Search over biaxial strain in the (110) plane for a target strain normal to the plane of MgIn (P4/mmm)

Goal: a strain normal to the plane of 0.61 % (tolerance 0.10 %) for MgIn (P4/mmm), by adjusting the biaxial strain in the (110) plane. Method: revTPSS in VASP. The available settings are limited to -2, -1, +1 and +2 %, and I have no runs at any other value.

Starting point: -2 %, result 1.69 %. The value so far is too high. Since a crystal that is stretched in a plane usually gets thinner across it, I moved to +1 %, which gave -0.48 %. From a straight line through the last two runs I expected the target near -0.5 %. The run at -1 %, the nearest setting, gave 0.67 %. The result lies within the tolerance of the target, so no further runs are needed.

For reference, I collect every run from this section below, in the order they were carried out.

| strain (%) | normal strain (%) |
|---|---|
| -2 | 1.69 |
| 1 | -0.48 |
| -1 | 0.67 |